# Screening crystals of space group P-43m by volume per atom

Among 8 crystals of space group P-43m, the aim was a volume per atom of 30.9 Å³ to within 0.7 Å³. Each candidate was calculated in turn with PBEsol in VASP. The table gives the mean atomic mass of each candidate, known in advance.

| candidate | mean atomic mass (u) |
|---|---|
| GaB3Sb4 | 73.6 |
| AlIn3P4 | 61.9 |
| ErY3Ni4Sb4 | 96.3 |
| Hg4Te3S | 152.2 |
| Sn3C5 | 52.0 |
| Nb3VFe4Sb4 | 86.7 |
| Cu3BiS4 | 66.0 |
| V4Co4SiGe3 | 57.1 |

In earlier results for crystals of space group P-43m, the volume per atom was mostly larger when the mean atomic mass was higher. The candidates were chosen with this in mind. For the first candidate, V4Co4SiGe3, the volume per atom came out as 13.3 Å³. This was too low, so the next candidate had a higher mean atomic mass: Hg4Te3S, at 152.2 u. It gave 32.2 Å³. This was too high, so the next candidate had a lower mean atomic mass: Nb3VFe4Sb4, at 86.7 u. It gave 16.7 Å³. The value fell short of the target, so we moved to a higher mean atomic mass and took ErY3Ni4Sb4 (96.3 u), which gave 20.5 Å³. The search closed after four runs without a result. Judged by the values obtained and the rule guiding the search, the mean atomic mass sought lay between 96.3 u and 152.2 u. None of the candidates not yet computed fell within those limits. The closest value was 32.2 Å³, for Hg4Te3S.